At which pressure does the lattice parameter a of BaSi2 (P6/mmm) come to 4.2040 Å? The answer is found by calculations with SevenNet-0 in SevenNet 0.13.0. A deviation of up to 0.0030 Å is accepted. Only the settings 0, 0.5, 1, 1.5 and 2 GPa are available for runs.

The search starts at 1.5 GPa. The result is 4.1609 Å. The value so far is too low. Since pressure usually shortens the lattice parameters, the next setting is taken from the side this points to. That setting is 1 GPa. It gives 4.1750 Å. A linear estimate from the last two runs puts the target near -0.03 GPa. The closest setting that can be used is 0 GPa. It gives 4.2033 Å. The result is close enough to the target. The search finishes after three runs.

The runs described above are listed below in chronological order.

| pressure (GPa) | a (Å) |
|---|---|
| 1.5 | 4.1609 |
| 1 | 4.1750 |
| 0 | 4.2033 |